At which strain along [100] under uniaxial stress does the mean nearest-neighbour distance of TiFe2O5 (Cmcm) reach 1.8876 Å, within 0.0020 Å? Calculations with rigid-ion Morse in LAMMPS answer this question. At present, runs can be set up at -3, -1.5, 0, +1.5 and +3 % only.

Starting at 0 %, the calculation yields 1.8730 Å. It is known that stretching a crystal usually moves its atoms apart. As the current value is too low, the next setting is +3 %, and it gives 1.8880 Å.

That is close enough to 1.8876 Å, so the search stops after two runs. Between the runs, interpolation gives about +2.92 % for exactly 1.8876 Å.